Which biaxial strain in the (001) plane gives ZrO2 (P4_2/mnm) the wanted minimum direct gap

For ZrO2 (P4_2/mnm), we vary the biaxial strain in the (001) plane and calculate the minimum direct gap with PBE in SIESTA until it meets 3.407 eV, within 0.005 eV. The search is limited to the settings 0, +1.2, +2.4 and +3.6 %.

The search begins at +2.4 %, with a result of 3.374 eV. Too low, and with only one run the right direction is unclear, so we probe +3.6 %, which returns 3.346 eV.

The last two runs, joined by a straight line, point to roughly +1.0 %. At +1.2 %, the nearest available setting, the result is 3.405 eV. The result matches the target of 3.407 eV within the tolerance, and the search stops after three runs.